The lattice parameter a of K3Sb (Fm-3m) as a function of pressure: search for the target value

Sought is the pressure at which K3Sb (Fm-3m) has a lattice parameter a of 8.2245 Å, within 0.0100 Å. Calculations with PBEsol in VASP are used. Calculations can be carried out only at 0, 0.5, 1 and 1.5 GPa.

At 0 GPa, a value of 8.3984 Å is obtained. It is known that pressure usually shortens the lattice parameters. With the current value too high, 0.5 GPa was therefore chosen next, and 8.3084 Å was obtained. A linear estimate from the last two runs puts the target near 0.97 GPa. At 1 GPa, the closest setting available, 8.2302 Å is obtained. This result lies within the tolerance of the target value, so no further runs were made.